In this exercise we ask at which pressure the volume per atom of ZnPb3S4 (R-3m) reaches 22.335 Å³, within 0.090 Å³. We answer it with PBEsol calculations in VASP. For this exercise, a calculation can be done at 0, 2, 4 and 6 GPa, but not in between or beyond these values.

We start at 0 GPa. The result is 22.971 Å³.

With the result too high, we use a piece of physics: pressure lowers the volume per atom. That puts the next setting at 4 GPa, and the calculation gives 21.767 Å³.

A straight line through the last two runs reaches the target at about 2.1 GPa. The nearest available setting is 2 GPa, and it gives 22.326 Å³.

This is within the tolerance, so the search ends here.